For Sr2ZrTiO6 (P4/mmm), the pressure is varied until the density equals 5.42 g/cm³ within 0.01 g/cm³. Each run uses PBEsol in Quantum ESPRESSO. Runs are possible only at the following settings: 0, 1.5, 3 and 6 GPa.

Starting point: 0 GPa, with a result of 5.24 g/cm³.

With the result too low, the search turns to the side indicated by physics: pressure raises the density. Accordingly, 3 GPa is run next and returns 5.33 g/cm³.

Fitting a straight line to the last two results puts the target near 6.0 GPa. The run is made at 6 GPa, the nearest available setting, and gives 5.41 g/cm³.

The value is within the tolerance. The search ends.